### Search over pressure for a chosen lattice parameter a of NiAu3 (Cu3Au type)

The lattice parameter a of NiAu3 (Cu3Au type) was to be brought to 3.9270 Å, within 0.0030 Å, by choosing the pressure. Each run used PBEsol in VASP. Runs were possible only at 0, 2, 4, 6 and 8 GPa.

At 0 GPa, the first run gave 3.9490 Å. It is known that pressure usually shortens the lattice parameters. Because the current value was too high, 2 GPa was chosen next. It gave 3.9351 Å. The last two results, joined by a straight line, pointed to about 3.2 GPa. The nearest setting was 4 GPa, which gave 3.9220 Å. Between 2 GPa and 4 GPa, adjacent among the available settings, the result passed through 3.9270 Å. Neither run was within the tolerance, however. The best was 4 GPa (3.9220 Å). Linear interpolation placed the target at roughly 3.2 GPa.